Problem: find a crystal among 11 sheets that contain selenium with an electron affinity of 5.42 eV, within 0.06 eV. Method: calculate the electron affinity with PBE+D3(BJ) in GPAW 26.7.0, candidate by candidate.

The band gap of the candidates, from earlier calculations, is as follows.

```
candidate                              form  band gap (eV)
SnSe2                  parallel, Se over Sn          0.488
SbAsTe2Se                      single layer          0.744
NbSe2Br2                           2 layers          0.950
Bi2Sb4Te6Se3                       2 layers          0.429
Hf2SeS3                        single layer          0.834
BiSb3Te2Se4                    single layer          0.891
Ta2Se5                             2 layers          0.624
Zr2TiSe3S3                     single layer          0.255
GeAsSe                             2 layers          1.648
GaSe          turned 180°, Se over a hollow          1.467
ZnSe                               2 layers          2.027
```

Among sheets that contain selenium, a larger band gap mostly goes with a smaller electron affinity, according to earlier results. We use this to choose the next candidate.

For the first candidate, Hf2SeS3, the calculation gives 5.13 eV. Too low. A smaller band gap should help, so the next candidate is Ta2Se5, with a band gap of 0.624 eV. It gives 5.44 eV. The search is therefore complete after two runs, and this crystal is the answer.